# What biaxial strain in the (11-20) plane gives GeSnSe2 (R-3m) the volume per atom we are after

The question was at which biaxial strain in the (11-20) plane the volume per atom of GeSnSe2 (R-3m) reaches 24.52 Å³, to within 0.10 Å³. I've tried to answer it with PBE calculations in GPAW. The set-up only allows runs at -3, -1.5, 0, +1.5 and +3 %, so I can't check any intermediate values.

I started at 0 %, which gave 25.08 Å³. Because stretching a crystal usually gives it more volume, a value that is too high tells you which side of the range to search. I therefore went to -3 % and got 24.08 Å³.

A straight line through the last two runs reaches the target at about -1.7 %. The nearest available setting is -1.5 %, which gave 24.57 Å³. That falls within the tolerance, so no further runs were needed.